Which of 13 crystals of four elements has an effective hole mass of 4.06 mₑ, within 0.10 mₑ? The effective hole mass is calculated with PBE in SIESTA, one candidate at a time.

Previously calculated band gap per candidate:

```
candidate          band gap (eV)
Ba4SnPbO8 (P2/m)            1.18
ScAlInN3 (P2_1)             2.39
TaNbAg2O6 (R-3)             1.52
MgCd2HgTe4 (Cm)             0.78
ScTaPb2S6 (C2/m)            0.61
Li2MgC2O6 (R-3)             4.37
Ga2In2SiO8 (C2/m)           1.35
BaSrHf2O6 (Amm2)            2.84
Al2GaAsP2 (Imm2)            1.52
TaNbB2O8 (I-4m2)            2.78
Hf2GeSnO8 (Immm)            1.67
CaZnW2O8 (P2)               3.14
ScAlIn4N6 (Cm)              0.82
```

Earlier results for crystals of four elements show that those with a larger band gap mostly have a larger effective hole mass. Used this to choose the next candidate.

1. First candidate: BaSrHf2O6, effective hole mass 0.89 mₑ.
2. The value is too low, so the next pick has a larger band gap. Li2MgC2O6, with 4.37 eV, gives 4.04 mₑ.

Match found: this is the crystal that was looked for. Search closed.